This section looks for a density of 3.2 g/cm³, within 0.1 g/cm³, among 12 crystals that contain arsenic. We compute the density of each candidate separately, with rVV10 in VASP.

The mean atomic mass of each candidate is already known. The table lists it.

```
candidate	mean atomic mass (u)
Al2SbAs (R3m)	62.7
Ge2As2Te5 (P-3m1)	103.7
AlB3As2N2 (Pmm2)	29.7
InB3As2N2 (Pmm2)	40.6
LiAsO3 (R3m)	26.0
K2ZnCdAs2 (P-6m2)	67.6
YPbAsI2 (P-6m2)	125.0
AlIn6As2P5 (R3m)	72.9
AlB2As3 (P3m1)	45.6
B2AsN (P-6m2)	27.6
Mg2AsPSe6 (R3)	62.8
Ga2B2AsN3 (Pmm2)	34.8
```

Earlier results for crystals that contain arsenic show that those with a higher mean atomic mass mostly have a higher density. This guides the choice of candidate. The search begins with Mg2AsPSe6, which gives a density of 4.2 g/cm³. This is too high. So a crystal with a lower mean atomic mass is next: LiAsO3, with a mean atomic mass of 26.0 u. It gives 2.9 g/cm³. A linear estimate from the last two results points to a mean atomic mass near 34.5 u. The closest remaining candidate is Ga2B2AsN3 (34.8 u). Its result is 3.9 g/cm³. By a straight line through the last two results, the target needs a mean atomic mass of about 28.6 u. We pick B2AsN, whose mean atomic mass of 27.6 u is closest. It gives 3.3 g/cm³. This meets the target of 3.2 g/cm³, so the search ends here.